This search finds the biaxial strain in the (11-20) plane that gives GaInN2 (P3m1) an in-plane stress of -6.11 GPa, within 0.80 GPa. Each run is a PET-OMAD-S calculation in UPET. No setting other than -3, -1.5, +1.5 and +3 % can be run.

Run one, at -3 %: -8.02 GPa.

It is known that more stretching needs more tensile stress. The value so far is too low, so the search continues with -1.5 %, which yields -4.09 GPa.

The search ends without a match. The neighbouring settings -3 % and -1.5 % give results on either side of -6.11 GPa, both outside the tolerance. -3 % comes closest, with -8.02 GPa. Linear interpolation puts the target at about -2.3 %.